The aim is to find, among 10 crystals of space group Fm-3m that contain oxygen, one with a lattice parameter a of 7.745 Å, give or take 0.020 Å. Candidates are calculated one by one with SevenNet-0 in SevenNet 0.13.0. Here is the mean atomic mass of every candidate, which is known beforehand.

| candidate | mean atomic mass (u) |
|---|---|
| Sr2CuWO6 | 52 |
| ScTaSn2O6 | 56 |
| NaLaZr2O6 | 44 |
| Y2TiAlO6 | 35 |
| Ba2TiRuO6 | 52 |
| Ba2TaSnO6 | 67 |
| Ca2TaAlO6 | 38 |
| Ba2HfTiO6 | 60 |
| BaTi2PbO6 | 54 |
| Sr2CrPbO6 | 53 |

In earlier results for crystals of space group Fm-3m that contain oxygen, a larger lattice parameter a mostly came with a higher mean atomic mass, so the mean atomic mass serves as a guide. First up is Sr2CuWO6, which gives 8.025 Å. Too high, so the next pick has a lower mean atomic mass. That is NaLaZr2O6, at 44 u, and it comes out at 8.331 Å. Against the rule of thumb, NaLaZr2O6 took the result further from the target. Clearly mean atomic mass is not the whole story, and we continue. Being too high, the value calls for a lower mean atomic mass. For Y2TiAlO6, with 35 u, the result is 7.608 Å. By a straight line through the two latest points, the target corresponds to a mean atomic mass of about 37 u. We pick Ca2TaAlO6, at 38 u, and get 7.740 Å. That is a match, which ends the search after four runs.